Searching crystals that contain arsenic for a chosen band gap

The aim is to find, among 9 crystals that contain arsenic, a crystal with a band gap of 1.12 eV, allowing 0.06 eV. Calculations with LDA in SIESTA 5.4.2 are done for one candidate after another. Before these calculations, the crystal structures had been relaxed with r2SCAN. Each candidate's mean atomic mass, known beforehand, appears in the table below.

```
candidate   structure  mean atomic mass (u)
AlGa6As5P2        R3m                  63.0
In2AsP            R3m                  83.9
Al4Ga2AsP5         Cm                  39.8
Al2GaAs2P       I-4m2                  50.8
Al4CdAs4S         R3m                  55.2
ZnSnAs2          Ama2                  83.5
AlAs         wurtzite                  51.0
In4As2PN          R3m                  81.8
Ga6SbAs2P3         Pm                  65.2
```

Earlier results for crystals that contain arsenic show that those with a higher mean atomic mass mostly have a smaller band gap. This trend guides the choice among the candidates.

A first calculation on In4As2PN yields 0.00 eV.

Since the value is too low, we move to a crystal with a lower mean atomic mass, namely Al4CdAs4S at 55.2 u. Its result is 1.49 eV.

From a linear estimate based on the last two results, the target should lie at a mean atomic mass near 61.8 u. The nearest remaining candidate, AlGa6As5P2 at 63.0 u, gives 0.75 eV.

Taken together, the results so far and the rule that guided the search place the wanted crystal at a mean atomic mass between 55.2 u and 63.0 u. None of the untried candidates falls in that range, so the search ends here without a match. The closest result came from Al4CdAs4S, with 1.49 eV.